Calculations with LDA, run in SIESTA, can tell us at which pressure the band gap of SiSn3O8 (Cmmm) comes to 1.46 eV, within a tolerance of 0.04 eV. The calculations can only be carried out at a fixed set of settings, namely 0, 5, 10, 15 and 20 GPa.

We begin at 0 GPa, which gives 0.99 eV. The first run already used a setting at one end of the available range, and its result came out too low. That leaves only settings on one side to try, so the next run uses 5 GPa. It gives 1.23 eV. The last two points, joined by a straight line, suggest about 9.8 GPa. So the next run is at 10 GPa, the nearest setting, with a result of 1.45 eV. This is close enough to the target of 1.46 eV, so the search stops after three runs.

The following table gathers the runs from the account above, from first to last.

| pressure (GPa) | band gap (eV) |
|---|---|
| 0 | 0.99 |
| 5 | 1.23 |
| 10 | 1.45 |